Band gap of Al2Te5 (C2/m) as a function of share of Al replaced by Ga

We want the share of Al replaced by Ga at which Al2Te5 (C2/m) has a band gap of 0.43 eV, to within 0.02 eV. The runs below use rVV10 in VASP. For this question, the choice is limited to 0, 25, 50, 75 and 100 %, since those are the only settings at which runs are possible.

A first calculation at 25 % returns 0.63 eV.

That is too high, and a single run does not tell us which way to move. A second run at 75 % gives 0.42 eV.

This is acceptably close to the target of 0.43 eV, so the search is complete.

Exactly 0.43 eV corresponds, by interpolation between the runs, to about 72.6 %.